For Zn4SeS3 (P3m1), the maximum zone-centre phonon frequency without LO shift should reach 331.1 cm⁻¹, within 0.5 cm⁻¹. The biaxial strain in the (11-20) plane needed is found with PBEsol in VASP. Calculations are available only at 0, +0.5, +1 and +1.5 %.

The search starts at 0 %, which gives 334.4 cm⁻¹. At the first setting, which lies at one end of those available, the value is too high. It follows that the next candidate is +1 %. This run gives 327.9 cm⁻¹. A straight line through the last two runs reaches the target at about +0.51 %. The nearest available setting, +0.5 %, gives 331.2 cm⁻¹. This is within the tolerance, so the search ends after three runs.